The question is which of these 11 crystals of four elements has a formation energy of -0.767 eV/atom, within 0.080 eV/atom. The formation energy is calculated with PBE in the unnamed code, one candidate at a time.

Here is the volume per atom of each candidate, taken from earlier calculations:

\begin{tabular}{lrr}
\hline
candidate & structure & volume per atom (Å³) \\
\hline
RbKLa2S4 & C2/m & 30.355 \\
BaSrPd4P4 & C2/m & 18.580 \\
Li4AgAuF10 & Amm2 & 14.991 \\
La2YSc3O9 & P4/mmm & 13.293 \\
Zr2TiPb3O9 & Amm2 & 14.306 \\
Mg2Cd4TeS5 & P3m1 & 26.680 \\
LaCdNiSi & Cmmm & 20.763 \\
TaBiP4O10 & Pc & 15.507 \\
ZrHfGe2O8 & Pm & 11.964 \\
Cd2HgSe2S & I-4m2 & 28.748 \\
Zn4CdGeO6 & Cm & 13.612 \\
\hline
\end{tabular}

For crystals of four elements, earlier results link a larger volume per atom to a higher formation energy in most cases. This is used to pick the next candidate. The first candidate is Zr2TiPb3O9, with a formation energy of -2.405 eV/atom. Too low. The next candidate is Mg2Cd4TeS5, whose volume per atom is larger at 26.680 Å³, and it gives -0.814 eV/atom. This is close enough to -0.767 eV/atom, and the search ends here after two runs.